Which biaxial strain in the (001) plane yields a maximum atomic spin moment of 1.991 μB (within 0.007 μB) for Fe2NiB (I-4)? We answer with PBEsol calculations in GPAW. Only 0, +0.5, +1 and +1.5 % are available as settings for the runs.

We begin with 0 %. The result is 1.854 μB. The run at the extreme setting returns a value below the target. This leaves settings on one side only, and the next candidate there is +1 %. It yields 1.942 μB. A straight line through the last two runs reaches the target at about +1.56 %. The nearest available setting, +1.5 %, gives 1.988 μB. This matches the target 1.991 μB within the tolerance, so no further run is needed. The search uses three runs.